**Crystals of four elements screened for a target band gap**

Which of 10 crystals of four elements has a band gap of 0.926 eV, within 0.100 eV? We calculate the band gap for one candidate at a time. Each run uses rSCAN in GPAW. The crystal structures were relaxed beforehand with PBE.

The mean atomic mass is already known for each candidate. The table lists it.

| candidate | structure | mean atomic mass (u) |
|---|---|---|
| AlGa3In2P6 | C2 | 54 |
| Cs2RbSn3Br9 | P-3m1 | 95 |
| Li2HfMoO6 | C2 | 38 |
| Al4GaBN6 | P3m1 | 23 |
| BaSrMg4Bi4 | P-3m1 | 116 |
| CsRb2Sn3Br9 | P-3m1 | 92 |
| AlGaInN3 | P3m1 | 42 |
| AlGaIn2N4 | Cm | 48 |
| ZrHfPb2O6 | P4mm | 78 |
| ZrSiGe2O8 | C2 | 33 |

For crystals of four elements, earlier results link two properties. A higher mean atomic mass mostly comes with a smaller band gap. We pick candidates with this in mind.

1. First comes AlGaInN3. The calculated band gap is 1.114 eV.
2. The result is above the target. The next candidate should have a higher mean atomic mass. We take AlGa3In2P6, whose mean atomic mass is 54 u. It gives 1.798 eV.
3. With AlGa3In2P6, the result moved in the wrong direction. The rule of thumb failed here. Other factors besides the mean atomic mass must matter. The search goes on. We are above the target. Next is ZrHfPb2O6, with a higher mean atomic mass of 78 u. Its result is 2.601 eV.
4. Against the rule of thumb, ZrHfPb2O6 moved the result away from the target. So the mean atomic mass does not explain everything. The search continues. We are above the target. Next is BaSrMg4Bi4, with a higher mean atomic mass of 116 u. Its result is 0.975 eV.

The value agrees with 0.926 eV within the tolerance. So this crystal is the one we wanted.